The question is which pressure brings the lattice parameter a of Be2C (antifluorite) to 4.2112 Å, within 0.0060 Å. Calculations with r2SCAN in VASP answer it. The set of possible settings is limited to 0, 5, 10, 15 and 20 GPa.

Run one is at 15 GPa. It gives 4.2344 Å.

So far the result is too high. Since pressure usually shortens the lattice parameters, the next setting is 20 GPa. It gave 4.2076 Å.

The result lies within the tolerance. No further runs are needed.